This section determines which share of Sb replaced by Bi brings the lattice parameter a of InSb (zinc blende) to 6.59 Å within 0.01 Å, using HSE06 in the unnamed plane-wave code. Calculations are available only at 0, 25, 50, 75 and 100 %.

Beginning at 0 %, the calculation returns 6.55 Å. A value that is too low at the extreme setting of the range leaves only one direction open. The search continued with 50 % and obtained 6.65 Å. A straight line through the previous two results crosses the target at about 20 %. Taking the nearest available setting, 25 %, yields 6.60 Å. The target of 6.59 Å is met at 25 %, where the value is 6.60 Å. The search required three runs.